This search uses r2SCAN in the unnamed code to find out at which biaxial strain in the plane normal to [111] the energy above the undeformed crystal of Rh (fcc) comes to 29 meV/atom, within 1 meV/atom. The available settings are limited to +0.42, +0.83, +1.25, +1.67, +2.08 and +2.5 %.

Run one is at +1.67 % and comes out at 14 meV/atom. The current value is too low. It is known that the energy rises as the crystal is deformed further, so +2.5 % is the sensible next setting. It gives 29 meV/atom. This is close enough to 29 meV/atom, and the search ends.